The aim is to find the biaxial strain in the (001) plane that brings the minimum direct gap of NaLiH2 (P4/mmm) to 6.05 eV with a tolerance of 0.01 eV. Calculations are carried out at the G0W0@PBE level in VASP. Prior to these calculations, all structures were relaxed using PBEsol. No settings other than -2, -1, 0, +1 and +2 % were included in the calculations.

The search begins at 0 %, where the value is 6.02 eV.

As the result lies below the target and the direction of change is not yet known, a second calculation is carried out at −1 %. It gives 6.05 eV.

This value meets the target within the tolerance, and no further calculations are required.